The question is which pressure brings the band gap of SiO2 (P3_121) to 5.7 eV, within 0.1 eV. Runs with PBE in Quantum ESPRESSO are used to find it. Only the settings 0, 3, 6 and 12 GPa are accessible in the calculations.

At 12 GPa, the result is 6.4 eV. The first run was made at an extreme setting. Its result was too high. This left only the settings on one side as candidates. The next choice was 6 GPa, which gave 6.1 eV. A linear estimate from the last two results points to about -2.0 GPa. The run at 0 GPa, the closest available setting, gives 5.7 eV. The result meets the target of 5.7 eV within the tolerance. No further run is needed, and the search ends after three runs.